The aim is to determine the pressure for which MgTe (wurtzite) attains a minimum optical phonon frequency of 22 cm⁻¹, within a tolerance of 1 cm⁻¹. The calculations are carried out in the unnamed code with PBE. Calculations are available only at the following settings: 0, 1.5, 3 and 6 GPa.

The first run, at 0 GPa, gives 40 cm⁻¹. At the extreme setting used first, the value was too high. This leaves only the settings on one side to be tried. The run at 3 GPa gives 32 cm⁻¹. A straight line through the last two runs reaches the target at about 6.8 GPa. The nearest available setting is 6 GPa, which gives 22 cm⁻¹. The result is within the tolerance, so no further run is needed. In total, three runs were made.